The task is to find the pressure that brings the band gap of Ba3ZnP2O (P4/mmm) to 1.054 eV, within 0.010 eV. Calculations with HSE06 in the unnamed plane-wave code answer it. At present the workflow accepts just the settings 0, 1.5, 3 and 4.5 GPa.

We begin with a run at 0 GPa, which gives 1.205 eV.
At the outermost setting the first run gives a value that is too high. The remaining candidates all lie on one side, and the next run, with 1.5 GPa, gives 1.129 eV.
A straight line through the last two runs reaches the target at about 3.0 GPa. The nearest available setting is 3 GPa, and it gives 1.054 eV.
The result matches 1.054 eV within the tolerance, and the search stops after three runs.